Finding the pressure that gives CoPt (P4/mmm) its target mean nearest-neighbour distance

At which pressure does the mean nearest-neighbour distance of CoPt (P4/mmm) hit 2.6060 Å, within 0.0010 Å? We find out by running PBEsol calculations in VASP. For this study, runs are limited to 0, 1.5, 3, 4.5 and 6 GPa, with nothing in between.

First up is 0 GPa, giving 2.6220 Å. So far the result is too high. We know that pressure usually brings the atoms closer together, so that points to 3 GPa as the next setting. It gives 2.6114 Å.

A straight line through the last two runs reaches the target at about 4.5 GPa. The nearest available setting is 4.5 GPa, which gives 2.6063 Å. Good enough: it is inside the tolerance band around 2.6060 Å, so no further runs are needed.

For reference, here are all the runs described above, in the order they were made:

```
pressure (GPa)  mean nearest-neighbour distance (Å)
0                                            2.6220
3                                            2.6114
4.5                                          2.6063
```